### SiO2 (rutile): finding the share of Si replaced by W that gives the wanted density

This entry records a search over share of Si replaced by W for SiO2 (rutile). The target is a density of 4.40 g/cm³, within 0.30 g/cm³, and each run is a PBEsol calculation in VASP. The available runs cover 0, 25, 50, 75 and 100 % and nothing in between.

My first calculation is at 25 %. It gives 6.25 g/cm³. The value is too high. With a single run I cannot tell the direction, so I make a second run at 75 %, which gives 9.64 g/cm³. The last step went the wrong way, so I try 0 %, on the other side. It gives 4.23 g/cm³. This result meets the target within the tolerance, and three runs were enough. By interpolation between runs, the value would be exactly 4.40 g/cm³ at about 2.1 %.